Films with (110) faces that contain tantalum: screening by density of states near the Fermi level

Which of 12 films with (110) faces that contain tantalum has a density of states near the Fermi level of 1.3 states/eV per atom, within 0.1 states/eV per atom? To answer this, the density of states near the Fermi level is computed for each candidate in turn, with PBE in GPAW. Earlier calculations give the following values of mean nearest-neighbour distance for the candidates.

```
candidate,crystal structure,film,mean nearest-neighbour distance (Å)
TiTaSi4(110),F222,8.3 Å,2.5201
TaV4(110),C2/m,8.1 Å,2.4425
TiTaRe2(110),Heusler,8.9 Å,2.6835
Ta2Nb3(110),–,"12 Å, Ta at the surface",2.7997
TaMo(110),–,"9 Å, Mo at the surface",2.6603
HfTaC2(110),P4/mmm,4.6 Å,2.2105
TiTaRu2(110),P4/mmm,4.4 Å,2.5778
TiTaNbC3(110),I4mm,6.7 Å,2.1391
Ta(110),bcc,9.4 Å,2.7870
TaNbGa6(110),Cmme,6.9 Å,2.6473
TaNb(110),–,"9 Å, Nb at the surface",2.7782
ScTaGe4(110),F222,6.7 Å,2.5941
```

Among films with (110) faces that contain tantalum, earlier calculations indicate that those with a larger mean nearest-neighbour distance generally also have a higher density of states near the Fermi level, and the selection was made on this basis.

Starting with ScTaGe4(110), the calculated value is 0.5 states/eV per atom. Since the result is too low, Ta2Nb3(110) is chosen next for its larger mean nearest-neighbour distance of 2.7997 Å. Its calculated value is 1.6 states/eV per atom. By a straight line through the last two points, the target corresponds to a mean nearest-neighbour distance of about 2.7436 Å. TaNb(110), with 2.7782 Å, is the closest of the remaining crystals and gives 1.2 states/eV per atom. Its value lies within the tolerance, and it is thus the crystal sought.